We want to know at which biaxial strain in its plane the electron affinity of InTe (single layer) comes to 3.95 eV, allowing a deviation of 0.01 eV. Calculations with LDA in CP2K give the answer. Keep in mind that the settings are fixed in advance. Only -2, -1, 0, +1 and +2 % can be used.

At −2 %, the first run gives a value of 3.90 eV. The first run was made at an extreme setting, and the result was below the target. This leaves settings on one side only. We therefore try −1 % next and obtain 3.92 eV. Since the last step fell short of the target, we go on to 0 %. The result is 3.95 eV. This meets the tolerance, and the search finishes.

The runs discussed above are gathered in the following table, listed in the order they were carried out.

\begin{tabular}{lr}
\hline
strain (\%) & electron affinity (eV) \\
\hline
-2 & 3.90 \\
-1 & 3.92 \\
0 & 3.95 \\
\hline
\end{tabular}